The question here is at which biaxial strain in the (0001) plane the volume per atom of GaInSeS (P-3m1) reaches 25.63 Å³, within 0.06 Å³. Calculations with PBE+D3(BJ) in VASP are used to answer it. The available settings are limited to 0, +1.2, +2.4 and +3.6 %, and no runs are possible between or beyond them.

A first run at 0 % gives 25.23 Å³. So far the result is too low. It is known that stretching a crystal usually gives it more volume, and this points to +1.2 % as the next setting. That run gives 25.64 Å³. The value falls within the tolerance of the target, which completes the search in two runs.